Goal: find the pressure at which the volume per atom of Li3Sb (P6_3/mmc) reaches 17.866 Å³, within 0.100 Å³. Calculations with PBEsol in GPAW are used to answer this. Runs can be done at 0, 1.5, 3 and 4.5 GPa only.

A first run is made at 0 GPa and gives 19.410 Å³. With the value too high and the fact that pressure lowers the volume per atom, 3 GPa is the next setting to run. It yields 17.825 Å³. This meets the tolerance. Search finished. Between the runs, interpolation places the exact target of 17.866 Å³ at about 2.92 GPa.